Among 14 zinc-doped crystals, we look for one with a maximum gap near the Fermi level of 1.175 eV, within 0.100 eV. We calculate candidates one by one with r2SCAN+rVV10 in the unnamed code. The next table collects the distance to the site's neighbours for each candidate, as found in earlier calculations.

<table>
<tr><th>candidate</th><th>crystal structure</th><th>defect</th><th>mean distance to neighbours (Å)</th></tr>
<tr><td>CdSe</td><td>wurtzite</td><td>Zn-doped, cell of 36 atoms</td><td>2.4693</td></tr>
<tr><td>LiTaO3</td><td>R3c</td><td>Zn-doped, cell of 40 atoms</td><td>2.0558</td></tr>
<tr><td>InSe</td><td>R3m</td><td>Zn-doped, cell of 28 atoms</td><td>2.7941</td></tr>
<tr><td>CdGeP2</td><td>I-42d</td><td>Zn-doped, cell of 32 atoms</td><td>2.3434</td></tr>
<tr><td>Ge</td><td>P4_32_12</td><td>Zn-doped, cell of 48 atoms</td><td>2.4943</td></tr>
<tr><td>GaCd2AgTe4</td><td>I-42m</td><td>Zn-doped, cell of 32 atoms</td><td>2.6296</td></tr>
<tr><td>Al6Ge5</td><td>R-3c</td><td>Zn-doped, cell of 44 atoms</td><td>2.5890</td></tr>
<tr><td>Sc2Ge2Te5</td><td>P-3m1</td><td>Zn-doped, cell of 36 atoms</td><td>3.2660</td></tr>
<tr><td>AlIn3P4</td><td>P-42m</td><td>Zn-doped, −2.4% biaxial strain in the (001) plane, cell of 32 atoms</td><td>2.3650</td></tr>
<tr><td>GaAlAs2</td><td>Cm</td><td>Zn-doped, cell of 36 atoms</td><td>2.4344</td></tr>
<tr><td>LiO</td><td>P6_3/mmc</td><td>Zn-doped, cell of 72 atoms</td><td>2.0906</td></tr>
<tr><td>MgAg2SnTe4</td><td>I-42m</td><td>Zn-doped, cell of 40 atoms</td><td>2.6727</td></tr>
<tr><td>Al3InAs3P</td><td>Pm</td><td>Zn-doped, cell of 32 atoms</td><td>2.4284</td></tr>
<tr><td>LiCl</td><td>Immm</td><td>Zn-doped, +1.5% biaxial strain in the (110) plane, cell of 54 atoms</td><td>2.6890</td></tr>
</table>

The choice follows a trend seen in earlier results for zinc-doped crystals. Those with a larger distance to the site's neighbours mostly have a smaller maximum gap near the Fermi level. The first candidate is Zn-doped Ge. It gives 0.346 eV. That is too low, so we turn to a crystal with a smaller distance to the site's neighbours: Zn-doped CdGeP2, with 2.3434 Å. It gives 1.285 eV. We fit a straight line to the last two results and read off a distance to the site's neighbours of about 2.3611 Å. Next is Zn-doped AlIn3P4, whose distance to the site's neighbours of 2.3650 Å is closest. It gives 1.670 eV. The value for Zn-doped AlIn3P4 departs from the target, against expectation. We keep in mind that the distance to the site's neighbours is only a guide, and go on. Since the value lies above the target, we move to a larger distance to the site's neighbours and take Zn-doped CdSe, at 2.4693 Å. It yields 1.112 eV. So this is the crystal we want. The search takes four runs in total.